## Matching a target effective hole mass among crystals that contain iodine

Using r2SCAN in VASP, we calculate the effective hole mass of 10 crystals that contain iodine one after another until one reaches 0.72 mₑ within 0.05 mₑ.

Earlier calculations report the band gap of all candidates, and the table below summarises these values.

```
candidate,band gap (eV)
Li6I3N (P-3m1),2.51
KTlI2 (P-3m1),3.42
Pb4IBr7 (Cm),2.89
LiAgBi2I8 (C2/m),1.21
CsSnIBr2 (P4/mmm),0.47
CsPbIBr2 (P4/mmm),1.79
CsGeIBr2 (P4/mmm),0.55
Bi2SeSI2 (Pmc2_1),1.91
CsCaI3 (Cmcm),3.97
Li4I3Br (Pm-3m),4.90
```

Among crystals that contain iodine, a larger band gap mostly goes with a larger effective hole mass in earlier results. We use this trend to choose the next candidate. The search begins with LiAgBi2I8, which yields 1.10 mₑ. The value exceeds the target, and we choose CsSnIBr2, whose band gap is smaller at 0.47 eV. It gives 0.06 mₑ. The straight line through the last two results meets the target at a band gap of about 0.94 eV, so CsGeIBr2, with 0.55 eV, comes next. It gives 0.06 mₑ. Search terminated without result. From the results so far and the search rule, the sought crystal should have a band gap between 0.55 eV and 1.21 eV. None of the untried candidates falls in this interval. Closest value obtained: 1.10 mₑ, for LiAgBi2I8.